The task is to find the biaxial strain in the (001) plane at which NaAs3H2O9 (P-1) has an in-plane stress of -0.507 GPa, to within 0.100 GPa. Each run uses PBEsol in VASP. Runs can only be done at -1, -0.5, +0.5 and +1 %. Nothing in between is available.

The first run, at -1 %, gives -1.025 GPa. The value so far is too low. Since more stretching needs more tensile stress, the next run moves to +0.5 %, which gives 0.471 GPa. From a linear estimate through the last two points, the target lies near -0.48 %. The closest available setting, -0.5 %, yields -0.518 GPa. This lies within the tolerance, and the search ends.